This section looks for a minimum direct gap of 1.68 eV among 11 crystals of two elements, with a tolerance of 0.04 eV. Calculations use vdW-DF-cx in SIESTA and are done one by one. All structures had first been relaxed using PBE+D3(BJ). For each candidate, the mean atomic mass is known in advance. The values are:

```
candidate    structure  mean atomic mass (u)
HfS2         CdI2 type                  80.9
GaN          rock salt                  41.9
Bi2Te3            R-3m                 160.2
Sb2Se3            Pnma                  96.1
WS2                R3m                  82.7
PtO2            P6_3mc                  75.7
SnS2         CdI2 type                  60.9
GaN             P6_3mc                  41.9
Sc2Te3            R-3m                  94.5
GaN           wurtzite                  41.9
GaN        zinc blende                  41.9
```

For crystals of two elements, a higher mean atomic mass mostly goes with a smaller minimum direct gap. The choice of candidate follows this.

A first calculation on Sc2Te3 gives 0.99 eV.

This is too low. A crystal with a lower mean atomic mass is next: SnS2, with 60.9 u. It gives 1.66 eV.

That is within the tolerance, so this crystal is the one sought. The search took two runs.